A Debye temperature of 312 K, within 6 K, was sought among 12 crystals that contain mercury by calculating one candidate at a time with LDA in CP2K. The candidates are listed below together with their volume per atom, as determined in earlier calculations.

```
candidate   structure  volume per atom (Å³)
CaCdHg6S8       P-42m                  25.3
Zn2Hg2SeS3       P3m1                  22.3
HgSnTeSe           Pm                  26.6
Zn5HgS6          P3m1                  19.6
HgSe         wurtzite                  28.2
Hg4TeSe3         Pmm2                  29.5
Zn3Hg2SeS4       Imm2                  21.5
Cd2HgTe2S        Imm2                  30.4
Cd3HgTe4        P-43m                  33.6
Cd2Hg2SeS3       P3m1                  25.4
NiCu2Hg        P4/mmm                  12.8
CaHgSO         P6_3mc                  19.0
```

Earlier results for crystals that contain mercury show that those with a larger volume per atom mostly have a lower Debye temperature. This relation was used to guide the choice of candidates.

1. The search was begun with Zn2Hg2SeS3, for which 218 K was obtained.
2. As the value fell short of the target, NiCu2Hg, whose volume per atom is smaller at 12.8 Å³, was calculated next and gave 316 K.

With this, the sought crystal was found after two runs in total.